Target for this series: a minimum direct gap of 1.939 eV for Ba2SrTi3O9 (Cmmm), within 0.002 eV, by adjusting the strain along [010] under uniaxial stress. Calculations are done with PBE in the unnamed code. Only the settings -3.6, -2.4, -1.2 and 0 % were available for the calculations.

A first calculation was made at -3.6 %. It gave 1.790 eV. Because the first run was made at the extreme setting and its result was too low, the search can proceed in one direction only. The run at -1.2 % followed and gave 1.940 eV. The result agrees with the target of 1.939 eV within the tolerance, so no further runs are needed. The search took two runs. Interpolation between the runs places exactly 1.939 eV near -1.22 %.